Using PBEsol in VASP, I compute the density of one candidate after another among 14 crystals that contain oxygen until one is at 3.81 g/cm³ to within 0.20 g/cm³. The mean atomic mass is already known for every candidate and is listed below.

```
candidate	mean atomic mass (u)
Zn3Cd2O5 (Cm)	50.10
LaLu2AlO6 (Pmn2_1)	61.18
Sc2AlInO6 (P-6m2)	32.77
CeHfO4 (C2/c)	63.77
Zr3TiO8 (Pm-3m)	37.46
LaAl2FeO6 (Fm-3m)	34.47
WPbO5 (I4mm)	67.29
Ti2CO (R-3m)	30.94
Ca2ScBiO6 (R-3)	43.01
SrHfTiPbO6 (Pmmm)	61.72
ZrHf2Ge2O10 (R3m)	50.23
MoSO6 (P4/n)	28.00
VO (Pm-3m)	33.47
GeO2 (R32)	34.88
```

Earlier results for crystals that contain oxygen show that those with a higher mean atomic mass mostly have a higher density. I use this to choose the next candidate.

Candidate 1 is LaAl2FeO6. Result: 5.64 g/cm³.

Too high. I moved to MoSO6, whose mean atomic mass is lower (28.00 u), and got 3.77 g/cm³.

Close enough to 3.81 g/cm³. This is the one.